At what thickness of a film with (0001) faces does the minimum direct gap of MgGeO3 (R-3) come to 4.07 eV, within a tolerance of 0.03 eV? This is settled by calculations at the r2SCAN level in the unnamed code. Calculations are, however, available only at 4.6, 9.3, 13.9 and 18.6 Å, so the answer must be drawn from these settings alone.

Starting at 13.9 Å, one obtains 4.74 eV.

To learn how the value responds, a second calculation is carried out at 18.6 Å, the first having come out too high. It yields 4.77 eV.

The direction was wrong. A run at 9.3 Å, on the opposite side, gives 4.69 eV.

The change was in the right sense but too small, and 4.6 Å, beyond the last setting, is tried next. This yields 4.08 eV.

As this is within the tolerance of the target, the search is complete, having required four runs in all.